Find the biaxial strain in the (100) plane for which the minimum direct gap of MgSiO3 (C2/m) equals 4.6 eV, within 0.1 eV. The calculations use LDA and run in Quantum ESPRESSO 7.5. A calculation is possible at -3, -1.5, 0, +1.5 and +3 %, but at no other setting.

The first run is at 0 %. It gives 5.0 eV. The value is above the target. We do not yet know the direction. A second run at +1.5 % gives 4.8 eV. A straight line through the last two runs reaches the target at about +3.0 %. The nearest setting available is +3 %. It gives 4.6 eV. This is within the tolerance, so the search ends.